This report covers a search among 10 crystals of space group C2/m for a longitudinal speed of sound of 4.943 km/s within 0.200 km/s. Each candidate is calculated separately with PET-OMat-S in UPET. The mean atomic mass is already known for all candidates and is listed as follows.

```
candidate,mean atomic mass (u)
MnGeS2,48
Fe3NiPt2,103
HfGeN2,70
Si,28
FeCo2Te4,98
TaNb4P5,71
Ni2Cu3,62
ZrVC2,42
ZrHfCo4Si4,62
KScGa8,64
```

In earlier results for crystals of space group C2/m, mean atomic masses and longitudinal speeds of sound mostly moved in opposite directions: a higher mean atomic mass, a lower longitudinal speed of sound. This trend guides the selection here.

Run 1: Si, 8.216 km/s.

Too high. Moving to a higher mean atomic mass, HfGeN2 (70 u) is calculated and yields 4.926 km/s.

This crystal meets the target, and no further candidates need to be checked.